The task was to find the biaxial strain in the (001) plane that brought the mean nearest-neighbour distance of PdSe (P4_2/m) to 2.4703 Å, within 0.0020 Å. Calculations were done with PBE in CP2K. The search was limited to the settings for which runs were possible, namely -3, -1.5, 0, +1.5 and +3 %.

At 0 %, the first result was 2.4847 Å. So far the value had been too high. As stretching a crystal usually moves its atoms apart, the search continued at -1.5 %, where the result was 2.4779 Å. Following a straight line through the previous two runs to about -3.2 %, we ran at the nearest setting, -3 %, and obtained 2.4692 Å. This met the target of 2.4703 Å within the tolerance after three runs in total.